The question is at which biaxial strain in the (001) plane the mean nearest-neighbour distance of Hf2CN (C2) reaches 2.274 Å, within 0.001 Å. Calculations with PBE in CP2K 2026.2 answer it. Runs are available only at 0, +0.75, +1.5 and +2.25 %.

The first setting is 0 %. It gives 2.268 Å. So far the result is too low. Because stretching a crystal usually moves its atoms apart, the search moved to +0.75 %. That run gave 2.275 Å. The target of 2.274 Å is reached within the tolerance. The search ends here after two runs.